At which share of N replaced by As does the lattice parameter a of InN (zinc blende) reach 5.22 Å, within 0.05 Å? This is determined by calculations with LDA in SIESTA. No settings other than 0, 25, 50, 75 and 100 % can be run.

Run 1, at 0 %: 4.97 Å.

With the first value too low and the first setting already at the edge of the range, all remaining candidates lie on one side. The run at 25 % followed, giving 5.24 Å. The value is within the tolerance, and the search was stopped here, after two runs.